The question considered here is which of 17 crystals of three elements has a minimum direct gap of 6.20 eV, within 0.20 eV. The minimum direct gap is calculated for one candidate at a time with HSE06 in VASP 6.6.1. Structural relaxation preceded these calculations and was carried out with r2SCAN.

The following table gives the mean atomic mass of every candidate, which is available beforehand:

```
candidate     structure  mean atomic mass (u)
TiPdGe     half-Heusler                    76
KZn4As3          P4/mmm                    66
Y4Sb2Se3          P-43m                    93
Y2Si2S7            C2/m                    42
Cs2TeCl6          Fm-3m                    67
Y3ScO6              R-3                    41
Ga7As3P4            R3m                    60
CaWO4            I4_1/a                    48
Na2PdI6          I4/mmm                   102
SrZn2P2           P-3m1                    56
ZnCd5O6           P-3m1                    60
GaB2N3             P3m1                    22
Al3GaSb4          P-43m                    80
Hf3GeO8            Immm                    61
GaAlP2            P-4m2                    40
Cd4Se3S           P-43m                    90
ZnCd2Se3           P3m1                    88
```

The selection is guided by a trend found earlier for crystals of three elements: those with a higher mean atomic mass tend to have a smaller minimum direct gap.

The first calculation concerns Na2PdI6, and the result is 1.12 eV.

The value lies below the target. The search therefore turns to Y3ScO6, whose mean atomic mass of 41 u is lower, and obtains 6.20 eV.

This value agrees with the target of 6.20 eV within the tolerance, so this crystal is the one sought.